The target was a shear modulus of 79.6 GPa, within 5.0 GPa, and the candidates were 9 crystals that contain chromium. I calculated them one at a time with LDA in VASP. For each candidate, the mean nearest-neighbour distance from earlier calculations is shown in the table.

| candidate | structure | mean nearest-neighbour distance (Å) |
|---|---|---|
| VCr | CsCl type | 2.469 |
| CrWSi4 | Cmmm | 2.520 |
| Ti2MnCr | Heusler | 2.539 |
| CrAl2Fe | P4/mmm | 2.463 |
| CrN | rock salt | 1.996 |
| Cr3Ge2 | P-6m2 | 2.299 |
| CrWMo2N4 | P-3m1 | 2.102 |
| HfCrW2N2 | P4mm | 2.093 |
| MnCrAl2 | Heusler | 2.531 |

Among crystals that contain chromium, earlier results showed mean nearest-neighbour distance and shear modulus mostly moving in opposite directions: a larger mean nearest-neighbour distance usually meant a lower shear modulus. This guided the choice.

The first candidate was CrAl2Fe, and its shear modulus came out as 98.1 GPa.

Too high, so I moved to a larger mean nearest-neighbour distance and tried CrWSi4, whose mean nearest-neighbour distance is 2.520 Å. The result was 186.9 GPa.

The step to CrWSi4 led away from the target, against expectation, so the mean nearest-neighbour distance did not tell the whole story. The search continued. Since the value was too high, I went for Ti2MnCr, with a larger mean nearest-neighbour distance of 2.539 Å. It came out at 36.7 GPa.

Too low, so I moved to a smaller mean nearest-neighbour distance and tried MnCrAl2, whose mean nearest-neighbour distance is 2.531 Å. The result was 76.3 GPa.

After four runs, MnCrAl2 gave 76.3 GPa, which was within tolerance.